The question here concerns Al (fcc): what biaxial strain in the (001) plane brings its volume per atom to 16.012 Å³, give or take 0.020 Å³? Calculations with PET-MAD-S 1.6, carried out in UPET, provide the answer. Runs can be made at -1.5, -0.75, 0, +0.75 and +1.5 %, but not at values in between or beyond these.

A first calculation at 0 % returns 15.929 Å³. The result up to this point is too low. It is known that stretching a crystal usually gives it more volume, so the setting has to be shifted accordingly, and with +1.5 % the calculation gives 16.125 Å³. A straight line through the last two runs reaches the target at about +0.64 %. The nearest available setting is +0.75 %, and there the result is 16.015 Å³. Since this is within the tolerance, no further runs are needed, and the search ends after three runs.